Calculations with PBEsol in VASP 6.6.1, performed for one candidate at a time, were used to find which of 10 crystals that contain cobalt has a mean nearest-neighbour distance of 2.4353 Å, within 0.0100 Å.

Each candidate's mean atomic mass, known in advance, appears in the table below.

```
candidate      structure  mean atomic mass (u)
TaNb2Co3SiGe2       Amm2                    80
Sc2AlCo           P4/mmm                    44
MnCoSn2             P2/m                    88
Co2NiRuSi8          P2/m                    42
LaMn2Co3          P6/mmm                    71
Co2NiCu             Imm2                    60
CoCuSi4             R-3m                    39
Co2NiCu           I4/mmm                    60
Fe3CoPt             P4mm                    84
NbAlCoIr            P4mm                    93
```

Guided by earlier results for crystals that contain cobalt, candidates were chosen on the basis that a higher mean atomic mass mostly goes with a larger mean nearest-neighbour distance among them.

With Fe3CoPt as the first candidate, the mean nearest-neighbour distance is 2.4867 Å. Next, TaNb2Co3SiGe2 was chosen for its lower mean atomic mass of 80 u, since the previous value was too high. It yields 2.4373 Å. The search among crystals stopped here, with the sought crystal identified after two runs.